Determination of the share of Fe replaced by Mn required for a target volume per atom in LaFeSi (P4/nmm)

Calculations at the PBEsol level with the unnamed plane-wave code were used to find the share of Fe replaced by Mn for which the volume per atom of LaFeSi (P4/nmm) equals 19.68 Å³ to within 0.03 Å³. The search is limited to the values 0, 25, 50, 75 and 100 %, at which calculations can be performed.

The search was started at 0 %, where 19.16 Å³ was found. The first run was performed at an end of the range of settings and fell short of the target. The remaining candidates therefore lay on one side only, and the calculation was repeated with 25 %, giving 19.31 Å³.

A linear estimate based on the last two results places the target near 87 %. The closest available setting is 75 %, at which 19.58 Å³ was obtained. From a straight line through the two most recent points, the target is expected at about 94 %. The run at 100 %, the nearest available setting, yielded 19.68 Å³. This result agrees with the target within the tolerance, so that no further runs were required.